What we set out to find was the biaxial strain in the (0001) plane that brought the density of HgCdSe2 (P3m1) to 6.83 g/cm³ within 0.01 g/cm³, using PBEsol calculations in SIESTA 5.4.2. Only the settings -1, -0.5, 0, +0.5 and +1 % are admissible for the calculations.

To begin with we ran at 0 %, and the result was 6.76 g/cm³. Since stretching a crystal usually lowers its density, and our value was too low, we went to -0.5 % next. It came out at 6.79 g/cm³. The linear estimate from the last two runs put the target at about -1.17 %, so we went to -1 %, the nearest available setting. That gave 6.83 g/cm³. This was close enough to 6.83 g/cm³, so no further runs were needed.